The target is a density of 3.483 g/cm³, within 0.300 g/cm³. The candidates are 13 crystals of space group I-4m2 that contain nitrogen. Each is calculated in turn with SevenNet-0 in SevenNet.

Below, each candidate appears with its known mean atomic mass.

```
candidate,mean atomic mass (u)
LiNb2InN4,45.45
AlGa2PN2,37.57
LiTaNbInN4,56.46
CsKINO8,36.74
CrWCN,65.46
HfTiCN,63.09
CsKBrNO8,32.83
AlB2N3,15.10
Sc3Ti2N3O4,28.05
Sc3Si2N3O4,24.75
La3Ge2N3O4,55.67
TiTaPN,68.45
HfMoCN,75.11
```

We limit the rule to crystals of space group I-4m2 that contain nitrogen. For these, earlier results show that a higher mean atomic mass mostly means a higher density. The next candidate is chosen accordingly.

1. First candidate: AlGa2PN2, with a density of 4.397 g/cm³.
2. Too high. The next candidate needs a lower mean atomic mass. We take CsKBrNO8, at 32.83 u. The result is 3.030 g/cm³.
3. The linear estimate from the last two results is a mean atomic mass of about 34.40 u. The closest remaining candidate is CsKINO8, with 36.74 u. Its result is 3.217 g/cm³.

This crystal is the one we were looking for. The search ends.